The share of Ni replaced by Fe needed for a given net spin moment per atom of Ni3C (R-3c)

At which share of Ni replaced by Fe does the net spin moment per atom of Ni3C (R-3c) reach 0.969 μB, within 0.040 μB? Calculations with PBE in CP2K answer the question. The geometries come from an earlier relaxation with PBEsol. Calculations are available only at 33.3, 66.7, 83.3 and 100 %.

At 100 %, the first calculation gives 1.409 μB.

At the first setting, which lies at the edge of the range, the value was too high. The search continues on the only side left, with 66.7 %, and the result is 0.978 μB.

The result is within the tolerance, and with that the search is complete after two runs.